For Ru (hcp), the Fermi velocity is to reach 6.62 ×10⁵ m/s, within 0.02 ×10⁵ m/s. The biaxial strain in the (0001) plane needed for this is found with LDA calculations in SIESTA. Runs are available only at -1, 0, +1 and +2 %.

A first run is made at 0 %. The result is 6.72 ×10⁵ m/s. The result is too high, but one run cannot show which way to move. A second run at -1 % gives 6.83 ×10⁵ m/s. A straight line through the last two runs reaches the target at about +0.9 %. The nearest setting available is +1 %. It gives 6.61 ×10⁵ m/s. That is within the tolerance, so no further run is needed.